This search concerns Al2Ga3InN6 (Cm). We want the strain along [100] under uniaxial stress at which its minimum direct gap is 1.672 eV, within 0.010 eV. All runs use PBEsol in Quantum ESPRESSO. The available settings are -2, -1, 0, +1 and +2 %. No other values can be used.

We start at 0 %. The result is 1.741 eV. This is too high. One run does not show which way to go. So we make a second run at −2 %. It gives 1.865 eV. We draw a straight line through the last two results. It meets the target at about +1.1 %. We run at +1 %, the closest setting we have, and get 1.676 eV. We are close enough to 1.672 eV now, so we stop. In total we made three runs.